Searching over the thickness of a film with (110) faces for a wanted ionisation energy of GaAs (zinc blende)

At which thickness of a film with (110) faces does the ionisation energy of GaAs (zinc blende) reach 4.906 eV, within 0.005 eV? We answer this with calculations using PBEsol in VASP. Only a fixed set of settings is available. These are 6, 8, 10.1 and 12.1 Å.

The first setting tried is 8 Å. It yields 4.962 eV.

This value is too high. One run does not show which way to go. So we make a second run at 10.1 Å. It gives 4.920 eV.

The last change helped, but not enough. We go on to 12.1 Å, which gives 4.908 eV.

The result agrees with 4.906 eV within the tolerance. The search ends after three runs.